The aim is to find, among 14 crystals that contain indium, a crystal whose mean nearest-neighbour distance comes to 2.6800 Å within 0.0300 Å. The mean nearest-neighbour distance of one candidate at a time is calculated with r2SCAN in the unnamed plane-wave code. Before any calculation of the target property, the mean atomic mass of every candidate was already available, as listed below.

| candidate | structure | mean atomic mass (u) |
|---|---|---|
| In7Sb2As4P | R3m | 98.42 |
| Ba2In2O5 | Ima2 | 64.92 |
| LiInSe2 | P4/mmm | 69.93 |
| MnInPd2 | Heusler | 95.65 |
| Sc4AlInN6 | Pm | 33.81 |
| GaInP2 | P4/mmm | 61.62 |
| Ta2InMo | Heusler | 143.17 |
| Ga3InBAs5 | R3m | 70.94 |
| AlInAuAs3 | Cm | 93.92 |
| GaIn3As4 | R3m | 89.23 |
| In3Cu5O4 | P2 | 60.52 |
| In4Ni6CuPd | Pmm2 | 81.78 |
| InCu2Sn | P-6m2 | 90.16 |
| MgGaInSnN4 | Pm | 47.95 |

The choice of candidates followed a trend seen in earlier results for crystals that contain indium, where a higher mean atomic mass mostly comes with a larger mean nearest-neighbour distance.

Calculating Sc4AlInN6 first yields a mean nearest-neighbour distance of 2.1951 Å. Since the value lies below the target, the search moves to a higher mean atomic mass and takes Ga3InBAs5 (70.94 u), which yields 2.3637 Å. Drawing a straight line through the two most recent results places the target near a mean atomic mass of 140.60 u. The nearest remaining candidate is Ta2InMo (143.17 u), which yields 2.8571 Å. To bring the value down, the search turns to In7Sb2As4P, which has a lower mean atomic mass of 98.42 u. Its result is 2.6534 Å. This crystal is the one that was looked for, and the search stopped here.